The question was which of 13 crystals that contain caesium came to a band gap of 4.8 eV, within 0.2 eV. Candidates were calculated one after the other with HSE06+D3(BJ) in VASP. Structures used here came from an earlier relaxation with PBEsol. Before the runs, the mean atomic mass of all candidates was available, as follows.

```
candidate                   mean atomic mass (u)
Cs3Rb2I3Br2 (I4/mmm)                       111.0
CsAu (CsCl type)                           164.9
CsCl (rock salt)                            84.2
Cs2GeI6 (Fm-3m)                            122.2
CsSnI3 (cubic perovskite)                  126.5
Cs2LiGaH4F2 (C2/m)                          38.5
CsPbBr3 (cubic perovskite)                 116.0
Cs2NaLaBr2Cl4 (I4/mmm)                      72.9
Cs2LiGaH6 (P-3m1)                           34.9
CsPbI3 (cubic perovskite)                  144.2
CsKBr2 (P-3m1)                              83.0
Cs2LiGaF6 (P-3m1)                           45.6
Cs2SnPbI6 (P4/mmm)                         135.3
```

Earlier results for crystals that contain caesium showed that those with a higher mean atomic mass mostly had a smaller band gap. This guided the choice of candidates.

1. A first calculation on Cs2GeI6 gave a band gap of 0.0 eV.
2. Below target, so the search went to Cs2LiGaF6, whose mean atomic mass of 45.6 u is lower. Result: 8.8 eV.
3. From a straight line through the last two points, the target lay at a mean atomic mass of about 80.4 u. CsKBr2, at 83.0 u, was the closest match left, and it gave 5.6 eV.
4. Fitting a straight line to the last two results pointed to a mean atomic mass of about 92.3 u. Next was CsCl, with 84.2 u, the nearest available. Result: 6.3 eV.
5. Contrary to the guide, CsCl gave a result further from the target, which showed that the mean atomic mass was not all that counted. Search continued. Since the value was too high, the next candidate needed a higher mean atomic mass. Cs3Rb2I3Br2, at 111.0 u, was run and gave 4.8 eV.

That matched the target of 4.8 eV within the tolerance, and the search among crystals stopped here.